### Locating a wanted minimum direct gap among crystals that contain lead

Among 8 crystals that contain lead, which one has a minimum direct gap of 3.1 eV to within 0.1 eV? I find out by calculating candidates one by one with PBE, in FLEUR MaX-R8.1. The structures used here had been relaxed beforehand with r2SCAN, not with the method of the calculations themselves. The mean atomic mass of each candidate is already known and is listed below.

| candidate | structure | mean atomic mass (u) |
|---|---|---|
| MgPbS2 | Pmmn | 73.9 |
| Sr2ZrPbO6 | Fm-3m | 57.0 |
| HgPbS2 | I4/mcm | 118.0 |
| Ba2TiPbO6 | Fm-3m | 62.6 |
| ZrTiPb2O6 | P4/mmm | 64.9 |
| HfAl2PbO6 | P4/mmm | 53.6 |
| CsPbI2Br | P4/mmm | 134.8 |
| CdPbTe2 | P3m1 | 143.7 |

For crystals that contain lead, earlier results show that a smaller minimum direct gap mostly comes with a higher mean atomic mass. This guides my choice among the candidates. For Sr2ZrPbO6, the first candidate, the result is 2.8 eV. The value falls short of the target. Next comes HfAl2PbO6, with a lower mean atomic mass of 53.6 u, and it gives 3.1 eV. This crystal meets the target of 3.1 eV, so the search ends here.